This search looks for an effective electron mass of 0.4 mₑ, within 0.1 mₑ, among 9 crystals of space group P3m1, calculating one candidate at a time with PBEsol in SIESTA 5.4.2. All calculations use structures previously relaxed with PBE.

The table lists the minimum direct gap for each candidate, taken from earlier calculations.

| candidate | minimum direct gap (eV) |
|---|---|
| CaZnCd2O4 | 0.6 |
| SrLiLaZr3O9 | 3.3 |
| SrLiLaTi3O9 | 2.3 |
| ScAl2BN4 | 2.3 |
| GaInB2N4 | 1.0 |
| ScGa5N6 | 1.9 |
| Y2Al5BN8 | 2.3 |
| SrLiLaHf3O9 | 3.5 |
| SrLiLaSn3O9 | 0.7 |

In earlier results for crystals of space group P3m1, those with a larger minimum direct gap mostly have a larger effective electron mass. The choice of candidate follows this trend.

The search starts with ScAl2BN4, which gives 0.8 mₑ.

This is too high, so the next candidate has a smaller minimum direct gap: GaInB2N4, at 1.0 eV. It gives 0.3 mₑ.

This is the crystal the search was looking for.